Finding the pressure that sets the lattice parameter c of Y2HfGeO7 (Cm)

Which pressure brings the lattice parameter c of Y2HfGeO7 (Cm) to 5.807 Å within 0.006 Å? Runs with PET-MAD-S 1.6 in UPET answer this. Calculations exist for 0, 2.5, 5, 7.5 and 10 GPa and for no other settings.

We start at 0 GPa. The result is 5.846 Å.

The value so far is too high. Since pressure usually shortens the lattice parameters, the next setting is 2.5 GPa. It gives 5.808 Å. This is within the tolerance, so the search ends.